A series of PBEsol calculations with Quantum ESPRESSO 7.5 was used to identify the biaxial strain in the (001) plane at which the band gap of Si2GeN4 (Imma) comes to 1.882 eV, within 0.004 eV. Calculations are available only at the following settings: -1.6, -0.8, 0, +0.8 and +1.6 %.

We began at 0 %, which yields 1.834 eV.

The result is too low. Because one run does not reveal the trend, a further calculation at -0.8 % was carried out, giving 1.857 eV.

A linear estimate from the last two results places the target near -1.67 %. At the closest available setting, -1.6 %, we obtain 1.882 eV.

This lies within the tolerance of the target value, and the search therefore stops here.